### Matching a required ionisation energy within a set of films that contain aluminium

Using r2SCAN in GPAW, calculate the ionisation energy of 11 films that contain aluminium one by one until one comes to 4.9 eV within 0.1 eV. Previously calculated band gap per candidate:

| candidate | crystal structure | film | band gap (eV) |
|---|---|---|---|
| Al4GeO8(001) | C2/m | 7.6 Å | 2.5 |
| AlAs(11-20) | wurtzite | 18.0 Å | 1.9 |
| AlGa2Sb3(100) | Imm2 | 8.7 Å | 0.9 |
| Al2InP3(100) | Imm2 | 5.9 Å | 0.9 |
| Al3Sb2As(010) | Imm2 | 19.1 Å | 0.9 |
| Al6SbAs3P2(010) | Cm | 18.2 Å | 1.7 |
| Al2InSbAs2(100) | Imm2 | 10.5 Å | 0.9 |
| Al2PN(010) | Cm | 10.4 Å | 2.9 |
| AlGaSbAs(11-20) | R3m | 8.3 Å | 1.1 |
| Al2InSb3(010) | Imm2 | 20.2 Å | 0.9 |
| AlAgO2(010) | Pna2_1 | 3.4 Å | 1.9 |

Guide for the search: among films that contain aluminium, the band gap and the ionisation energy have mostly risen together in earlier results, a larger band gap going with a higher ionisation energy.

Run 1: Al2PN(010), with an ionisation energy of 5.9 eV. Result above target. Next candidate Al6SbAs3P2(010), whose band gap of 1.7 eV is smaller. It gives 5.4 eV. Going to a smaller band gap because the value is too high: AlGa2Sb3(100), band gap 0.9 eV, result 4.9 eV. This is the crystal sought (target 4.9 eV). Search stopped after three runs.